# Matching a prescribed elastic constant C44 within a set of crystals of space group P3m1 that contain molybdenum

Aim: a crystal among 10 crystals of space group P3m1 that contain molybdenum with an elastic constant C44 of 50.9 GPa, within 7.0 GPa. Method: PET-OMat-S in UPET, one candidate at a time.

From earlier calculations I already have the formation energy for every candidate:

\begin{tabular}{lr}
\hline
candidate & formation energy (eV/atom) \\
\hline
TaNbMoP3 & -0.85 \\
ZrHfMo4N6 & -0.74 \\
CoPt2Mo3Si3 & -0.14 \\
Cr2WMoN4 & -0.49 \\
Ta2Mo3CN4 & -0.64 \\
WMoSiC & -0.09 \\
Ta2ReMoP4 & -0.66 \\
Zr2Fe8WMo & -0.08 \\
TiMoGe & 0.00 \\
W3Mo5N8 & -0.42 \\
\hline
\end{tabular}

Earlier results for crystals of space group P3m1 that contain molybdenum show that those with a higher formation energy mostly have a lower elastic constant C44. I use this to guide the choice of the next candidate.

My first calculation is for Ta2ReMoP4. It gives 169.8 GPa. Too high. The next candidate has a higher formation energy: WMoSiC (-0.09 eV/atom). The result is 200.2 GPa. The result for WMoSiC went against the expected direction, so the formation energy is not all that matters. I carry on with the search. Since the result exceeds the target, I choose TiMoGe, with a higher formation energy of 0.00 eV/atom. It yields 31.7 GPa. A straight line through the last two results puts the target at a formation energy of about -0.01 eV/atom. Among the remaining candidates, Zr2Fe8WMo comes nearest (-0.08 eV/atom). It gives 52.6 GPa. The result is close enough to 50.9 GPa, so this crystal is my answer.